## Band gap of GaAs (zinc blende) as a function of shear strain between [001] and [110]

Calculations with PBEsol in Elk were run to find the shear strain between [001] and [110] that brings the band gap of GaAs (zinc blende) to 0.18 eV, within 0.01 eV. All calculations use structures relaxed beforehand with HSE06. Runs are restricted to 0, +2.25, +4.5 and +6.75 %, and no intermediate settings can be computed.

Starting at 0 %, the calculation yields 0.33 eV. Because the opening run already used the outermost setting and came out too high, the search could move in one direction only. The next run used +2.25 %, with the result 0.25 eV. A straight line through the last two runs reaches the target at about +4.2 %. The nearest available setting is +4.5 %, which gives 0.18 eV. That is close enough to 0.18 eV, so the search stops after three runs.